For SiC (zinc blende), the biaxial strain in the (001) plane is sought that gives a minimum direct gap of 5.688 eV, with a tolerance of 0.004 eV. All runs use G0W0@LDA in ABINIT. No relaxation was performed at this stage. The structures had already been relaxed with PBEsol. The protocol allows calculations at 0, +0.5, +1 and +1.5 % and at no intermediate or further settings.

Run 1, at 0 %, gives 5.713 eV. The first run used an end setting of the range and its result was too high, so only settings on one side remain. The next is +1 %, which gives 5.660 eV.

The last two runs, joined by a straight line, place the target at about +0.47 %. At +0.5 %, the nearest setting available, the result is 5.688 eV. This meets the target of 5.688 eV within the tolerance, and the search stops here.